This search covers 11 crystals that contain titanium. The target is a band gap of 1.090 eV, with a tolerance of 0.100 eV, and I calculate the candidates singly with PBEsol in CP2K 2026.2. Earlier calculations already provide the formation energy of each candidate. I list these values here.

```
candidate       structure  formation energy (eV/atom)
TiVSi4               Amm2                      -0.493
La2Ti2O7            Fd-3m                      -3.338
TiMoSi               P3m1                      -0.096
TiNbC                P3m1                      -0.591
ZrHfTiPb3O9            Pm                      -2.548
Zr3TiS8             I-42m                      -1.405
TiTa3C4             Pm-3m                      -0.861
ZrTiSn2O6          P4/mmm                      -2.354
SrMgTi2O6           Fm-3m                      -2.943
TiCoSi       half-Heusler                      -0.598
Sr2ZrTiO6            I4/m                      -3.310
```

I used a trend from earlier results for crystals that contain titanium. Those with a higher formation energy mostly have a smaller band gap.

The first candidate is Zr3TiS8, with a band gap of 0.505 eV. Since the result is too low, I moved to ZrTiSn2O6, whose formation energy is lower at -2.354 eV/atom. The result is 1.067 eV. The calculation for ZrTiSn2O6 gives 1.067 eV, which meets the target. I needed two runs.